This search goes through 11 films with (111) faces to find a surface energy of 2.8 J/m², within 0.1 J/m². One candidate is calculated at a time, using PBEsol in the unnamed code.

For each candidate, the mean nearest-neighbour distance is already known from previous calculations. The table lists these values.

| candidate | crystal structure | film | mean nearest-neighbour distance (Å) |
|---|---|---|---|
| Co(111) | Fd-3m | 9.4 Å | 2.3472 |
| AlFe3(111) | Cu3Au type | 4.2 Å | 2.4021 |
| IrSn2(111) | fluorite | 11.0 Å | 2.7316 |
| Rb2OsBr6(111) | Fm-3m | 6.0 Å | 2.7018 |
| TiPt3(111) | Cu3Au type | 11.3 Å | 2.6631 |
| Fe3Pt(111) | Cu3Au type | 10.6 Å | 2.5777 |
| Al2Au(111) | antifluorite | 13.9 Å | 2.5758 |
| ThTl3(111) | Cu3Au type | 5.5 Å | 3.0966 |
| VIr3(111) | Cu3Au type | 11.0 Å | 2.5905 |
| In(111) | bcc | 4.3 Å | 3.2272 |
| Cu2O(111) | Pn-3m | 9.8 Å | 1.8247 |

The search relies on a trend seen in earlier results for films with (111) faces. Those with a larger mean nearest-neighbour distance mostly have a lower surface energy.

1. The first calculation, for Fe3Pt(111), gives 2.3 J/m².
2. Since the value is too low, AlFe3(111) is chosen next for its smaller mean nearest-neighbour distance, 2.4021 Å. It gives 2.3 J/m².
3. The value lies below the target, so the next candidate needs a smaller mean nearest-neighbour distance. Co(111), with 2.3472 Å, gives 2.8 J/m².

The result meets the target value 2.8 J/m². This crystal is the one sought, found after three runs.